My question here is simple: what pressure brings the minimum direct gap of Cs2Pb2I3Cl3 (P-4m2) to 1.593 eV, give or take 0.030 eV? To find out, I ran PBE+D3(BJ) calculations in CP2K. The settings available to me were limited to 0, 1.5, 3 and 6 GPa.

The first calculation, at 0 GPa, comes out at 1.744 eV. At the edge of the available range, the first setting gives a value above the target. The search is thus restricted to one side. Setting 1.5 GPa is tried next and yields 1.589 eV. At 1.5 GPa, the result of 1.589 eV is close enough to 1.593 eV. It took two runs.